The task: find the thickness of a film with (100) faces at which K2S3 (Cmc2_1) has a minimum direct gap of 2.0 eV, give or take 0.1 eV. Calculations with revPBE, run in PySCF, will answer it. As a preparation step, all crystal structures were relaxed with PBEsol. In this tutorial, the only settings we can run are 3.6, 7.1, 10.7 and 14.3 Å.

The first calculation, at 10.7 Å, gives 1.5 eV. Since the result is too low and a single run cannot show the direction, we try 7.1 Å next, which gives 1.7 eV. We are moving the right way but have not arrived. A run further on, at 3.6 Å, gives 2.0 eV. That is within the tolerance of the target, so the search is finished.